Problem: find the strain along [010] under uniaxial stress for which the volume per atom of GeSnTeSe (Pm) is 28.00 Å³, within 0.01 Å³. Method: calculations with rev-vdW-DF2, carried out in Quantum ESPRESSO. Runs are possible at -0.8, 0, +0.8 and +1.6 % and at no other setting.

The first run, at 0 %, gives 27.89 Å³. It is known that stretching a crystal usually gives it more volume. Since the value so far is too low, this points the search toward +0.8 %, and that setting gives 27.94 Å³. From a straight line through the two latest points, the target should be near +1.76 %. At +1.6 %, the nearest possible setting, we get 28.00 Å³. Since this value lies within the tolerance, no further run is needed.